For ScGe (Cmcm), we look for the biaxial strain in the (100) plane that gives a mean nearest-neighbour distance of 2.6790 Å within 0.0020 Å. The mean nearest-neighbour distance is calculated with PBEsol, using GPAW 26.7.0. Runs can be done at -1, -0.5, 0, +0.5 and +1 %, and at no other setting.

At 0 %, the first run gives 2.6670 Å. At this point the result is too low. It is known that stretching a crystal usually moves its atoms apart. Applying this, the next setting is +0.5 %, and the run gives 2.6793 Å. The value is close enough to the target of 2.6790 Å, so no further run is needed. An interpolation between the runs places exactly 2.6790 Å at about +0.488 %.